Calculations with PBEsol in VASP 6.6.1 determine at which strain along [001] under uniaxial stress the volume per atom of NbMo5N6 (C2/m) comes to 9.778 Å³ within 0.020 Å³. The available settings are limited to -3, -1.5, 0, +1.5 and +3 %.

The first run, at 0 %, gives 9.928 Å³. We know that stretching a crystal usually gives it more volume. As the present value is too high, the search continues with -3 % and obtains 9.771 Å³. This lies within the tolerance of the target, and the search ends here. Interpolating between the runs, we estimate that exactly 9.778 Å³ is reached at about -2.87 %.